The Debye temperature of 10 crystals that contain platinum is calculated one candidate after another with MACE-MPA-0 in MACE, until one is within 10.00 K of 413.12 K. The following table gives the known mean atomic mass of every candidate.

| candidate | structure | mean atomic mass (u) |
|---|---|---|
| La2Al6AuPt | Cm | 83 |
| NiPt3Si2Ge2 | Pm | 106 |
| NbPt4MoSi6 | Pm | 95 |
| PtMo2 | R32 | 129 |
| Ni2PdPt3Si3 | Amm2 | 99 |
| Au8Pt | I4/mmm | 197 |
| Fe2Ni4PdPt | Pm | 81 |
| Ni12Pd2Pt | C2/m | 74 |
| Fe5Ni4Pt | Pmmm | 71 |
| CdPtPb | half-Heusler | 172 |

Among crystals that contain platinum, a higher mean atomic mass has mostly gone together with a lower Debye temperature in earlier results, and the choice was made accordingly.

The first candidate is Au8Pt, with a Debye temperature of 149.11 K.

The value is under the target. Next is NbPt4MoSi6, whose mean atomic mass is lower, at 95 u. The result is 383.84 K.

Since the value is too low, the next candidate should have a lower mean atomic mass. La2Al6AuPt (83 u) is chosen and gives 317.47 K.

The rule of thumb fails for La2Al6AuPt, whose result is further from the target. So the mean atomic mass is not the only relevant quantity. Because the result is too low, Fe5Ni4Pt is calculated next, as its mean atomic mass of 71 u is lower. It gives 422.90 K.

With this result the search is complete: this crystal is the one required.